This search looks for the pressure at which the lattice parameter a of YNbO4 (P-4m2) comes to 3.5460 Å, within 0.0010 Å, using PBEsol in the unnamed plane-wave code. We can run calculations only at 0, 2, 4 and 6 GPa.

Starting at 0 GPa, the calculation gives 3.5555 Å. The value so far is too high. Since pressure usually shortens the lattice parameters, the search moves to 4 GPa, which gives 3.5362 Å. The last two runs, joined by a straight line, point to roughly 2.0 GPa. At 2 GPa, the nearest available setting, the result is 3.5456 Å. The result matches the target of 3.5460 Å within the tolerance, and the search stops after three runs.